## Finding the strain along [001] under uniaxial stress at which Ba3SnO (Pm-3m) reached a chosen uniaxial stress

I wanted to know at which strain along [001] under uniaxial stress the uniaxial stress of Ba3SnO (Pm-3m) would come to 1.502 GPa, within 0.200 GPa. This was worked out with MACE-MPA-0 calculations in MACE. Because runs were possible at -3, -1.5, +1.5 and +3 % only, the search was restricted to this set of settings.

A first run was made at −3 %. It gave −2.124 GPa.

At this point the value was too low. From physics, more stretching needs more tensile stress. Following this, +1.5 % was run next and gave 0.861 GPa.

A linear estimate from the last two runs put the target at about +2.5 %. The closest setting available was +3 %, and the run there gave 1.575 GPa.

The result was within the tolerance, and the search ended here after three runs.